We vary the pressure for Ta2C (CdI2 type). The goal is an elastic constant C44 of 153.2 GPa, within 0.8 GPa. The calculations use PBEsol in VASP 6.6.1. Only a fixed set of settings is available. These are 0, 3, 6 and 9 GPa.

The first run is at 0 GPa. It gives 137.8 GPa. The first run was made at an extreme setting. Its result was too low. That leaves only the settings on one side. The next choice is 3 GPa, which gives 143.0 GPa. A straight line through the last two runs reaches the target at about 8.9 GPa. The nearest available setting is 9 GPa. It gives 153.2 GPa. The result agrees with 153.2 GPa within the tolerance. The search ends after three runs.